### Screening of crystals that contain gallium for a chosen minimum optical phonon frequency

Among 14 crystals that contain gallium, one with a minimum optical phonon frequency of 34.6 cm⁻¹ to within 4.0 cm⁻¹ was sought. Candidates were calculated one at a time with MACE-MPA-0+D3(BJ) in MACE 0.3.16.

For reference, the table below lists the bulk modulus of all candidates, taken from earlier calculations.

| candidate | structure | bulk modulus (GPa) |
|---|---|---|
| ScGaO3 | P3m1 | 87 |
| Al3Ga2As3P2 | R3m | 87 |
| AlGaIn2Se6 | Cm | 51 |
| Ga3BP4 | R3m | 95 |
| Ga2InCuO4 | P-6m2 | 144 |
| GaInO3 | R3c | 171 |
| Sc2GaInO6 | R3 | 169 |
| Ga5SbAs2P2 | R3m | 72 |
| Al4GaAs5 | I-4 | 87 |
| ScAl2GaN4 | P4mm | 221 |
| AlGaP2Se8 | C2 | 28 |
| Ba2TaGaN4 | P4mm | 112 |
| Ga2TeSe | P-3m1 | 32 |
| GdAl2GaO6 | R3 | 185 |

In earlier results for crystals that contain gallium, a higher bulk modulus usually came with a higher minimum optical phonon frequency. Candidates were selected with this in mind.

1. To begin, Al4GaAs5 is taken, giving a minimum optical phonon frequency of 102.9 cm⁻¹.
2. Too high. A crystal with a lower bulk modulus is chosen, AlGaP2Se8 (28 GPa), and gives 31.9 cm⁻¹.

This crystal is therefore the one sought, and the search ends here.